The search looks among 12 crystals that contain fluorine for one with a minimum direct gap of 1.07 eV ± 0.20 eV. Candidates are calculated one by one with r2SCAN in GPAW 26.7.0. Crystal structures were taken from earlier rev-vdW-DF2 relaxations.

The following table gives the known mean atomic mass of every candidate.

```
candidate          mean atomic mass (u)
Sn2OF2 (C2/m)                        58
GeSnF4 (P4/nmm)                      45
SrSnF4 (P4/nmm)                      47
AuBiNF (P3m1)                       110
MgSiF6 (P4/mmm)                      21
GeF2 (Pnma)                          37
Sn2AsF (Pmn2_1)                      83
GeF2 (rutile)                        37
CuBiNF (P3m1)                        76
SnPbF4 (P4/nmm)                      67
GeF2 (P2_12_12_1)                    37
BaSnF4 (P4/nmm)                      55
```

Among crystals that contain fluorine, a higher mean atomic mass has mostly gone with a smaller minimum direct gap in earlier results, and the search uses this as a guide.

For GeF2 (P2_12_12_1), the first candidate, the minimum direct gap comes out at 4.80 eV. That is too high, so a crystal with a higher mean atomic mass comes next: AuBiNF, with a mean atomic mass of 110 u. It gives 0.99 eV. This value matches the target of 1.07 eV within the tolerance, so the search ends with this crystal.